The question is which pressure brings the band gap of AlB3N4 (Imm2) to 1.52 eV, within 0.04 eV. Calculations with PBE+D3 in SIESTA 5.4.2 answer it. Structure relaxation used a different method: PBE+D3(BJ). Runs are possible only at 0, 2, 4, 6 and 8 GPa.

Starting at 0 GPa yields 2.30 eV. The first setting lay at the edge of the range. The resulting value was too high. The search could only continue in one direction. It continued with 4 GPa. The value there is 1.84 eV.

The linear estimate from the last two runs is about 6.8 GPa. The closest setting on offer is 6 GPa. The result is 1.67 eV. A straight line through the last two runs reaches the target near 7.8 GPa. The nearest available setting is 8 GPa. It gives 1.53 eV. The value falls inside the tolerance. The search took four runs in all.